**Biaxial strain in the (0001) plane and the volume per atom of TiZn2 (P6_3/mmc)**

This section determines the biaxial strain in the (0001) plane at which the volume per atom of TiZn2 (P6_3/mmc) reaches 14.625 Å³, within 0.060 Å³. The question is answered by calculations with PET-OMat-S in UPET. Results can be obtained at -3, -1.5, 0, +1.5 and +3 %, and at no other settings.

The search begins at +1.5 %, where the result is 15.504 Å³. The result so far is too high. The relation that stretching a crystal usually gives it more volume determines the side on which the search continues, and the calculation at 0 % yields 15.197 Å³.

According to a linear estimate from the last two runs, the target lies at about −2.8 %. The calculation is carried out at −3 %, the nearest available setting, and produces 14.593 Å³. The target of 14.625 Å³ is met at −3 %, where the result is 14.593 Å³. In all, three runs were made.